The search covers 11 films that contain tantalum, looking for a surface energy of 3.281 J/m² give or take 0.080 J/m². Each candidate is calculated in turn, with PBE in CP2K. The table lists the mean nearest-neighbour distance for each candidate, taken from earlier calculations.

| candidate | crystal structure | film | mean nearest-neighbour distance (Å) |
|---|---|---|---|
| TaW2(001) | Fmmm | 13.5 Å | 2.730 |
| TaAs(110) | I4_1md | 3.6 Å | 2.573 |
| TaSiGe(0001) | P3_212 | 6.6 Å | 2.626 |
| TaN(11-20) | WC type | 7.3 Å | 2.142 |
| Ta2O5(010) | Pmmn | 13.1 Å | 1.901 |
| TaNbN(100) | P4/nmm | 7.8 Å | 2.132 |
| TaW(010) | Cmmm | 11.5 Å | 2.754 |
| TaGe2(0001) | P6_222 | 9.0 Å | 2.611 |
| TaRu3(111) | Cu3Au type | 6.7 Å | 2.676 |
| TaNO(001) | P2_1/c | 7.6 Å | 1.936 |
| LuTaO4(001) | P2/c | 10.5 Å | 1.938 |

Earlier results suggest a rule for films that contain tantalum. Those with a larger mean nearest-neighbour distance mostly show a higher surface energy, and the next candidate is picked accordingly.

The first candidate is TaN(11-20), with a surface energy of 3.178 J/m². That is too low, so next comes a crystal with a larger mean nearest-neighbour distance: TaGe2(0001), at 2.611 Å. It gives 1.754 J/m². For TaGe2(0001), the result moved away from the target rather than towards it. Mean nearest-neighbour distance is therefore not the whole story. The search continues. Since the value is too low, TaW2(001) is chosen for its larger mean nearest-neighbour distance of 2.730 Å. Its result is 3.244 J/m². This crystal is the one sought. The search is complete after three runs.